**ZnCdTe2 (R3m): mean nearest-neighbour distance against pressure**

The task is to find the pressure for which the mean nearest-neighbour distance of ZnCdTe2 (R3m) equals 2.7058 Å, allowing 0.0020 Å. Runs are done with PET-OMat-S in UPET. Possible settings for the runs: 0, 0.5, 1 and 2 GPa only.

Run 1, at 0 GPa, gives 2.7277 Å.

As the value is too high and pressure usually brings the atoms closer together, the search moves to 1 GPa. This gives 2.7059 Å.

This is close enough to 2.7058 Å, so the search ends here, after two runs.